Using PBEsol in the unnamed plane-wave code, we searched for the share of Cu replaced by Ni giving a lattice parameter a of 3.56 Å for Cu (fcc), to within 0.01 Å. The search was limited to the settings for which runs were possible, namely 0, 25, 50, 75 and 100 %.

Starting at 75 %, we obtained 3.48 Å.

The value was below the target, and the direction was not yet known, so we tried 50 % next. This gave 3.51 Å.

From a straight line through the last two points, the target lay at about 8 %. The run at 0 %, the nearest setting, gave 3.56 Å.

The value was within the tolerance, which ended the search.